**Data on crystals of three elements: selection by band gap**

Which of 11 crystals of three elements has a band gap of 2.4 eV, within 0.1 eV? The band gap is calculated for one candidate at a time, with HSE06 in VASP. Prior to these calculations, all structures were relaxed with PBE.

Below, the mean atomic mass, already known for every candidate, is listed.

| candidate | structure | mean atomic mass (u) |
|---|---|---|
| ZrPtGe | half-Heusler | 119.6 |
| AgBiSe2 | R-3m | 118.7 |
| RuTeSe | Pmn2_1 | 102.5 |
| LiMnF3 | P6_322 | 23.8 |
| HfSn3O8 | Cmmm | 55.2 |
| Gd2SeO2 | P-3m1 | 85.1 |
| Sc3InN4 | Cmmm | 38.2 |
| AuBiTe2 | P3m1 | 165.3 |
| MgZnO2 | R3m | 30.4 |
| Zn4SO3 | P-43m | 42.7 |
| LiGaTe2 | I-42d | 83.0 |

In the earlier results for crystals of three elements, the band gap was mostly smaller for crystals whose mean atomic mass is higher. This trend guided the order in which candidates were examined.

AgBiSe2 is calculated first. A band gap of 0.7 eV is obtained. The last value lies below the target. Moving to a lower mean atomic mass, HfSn3O8 (55.2 u) is calculated, and 3.3 eV is obtained. A straight line through the last two results puts the target at a mean atomic mass of about 77.2 u. Of the remaining candidates, LiGaTe2 comes closest (83.0 u), and it gives 2.4 eV. The target of 2.4 eV is matched within the tolerance by this crystal, and the search was closed after three runs.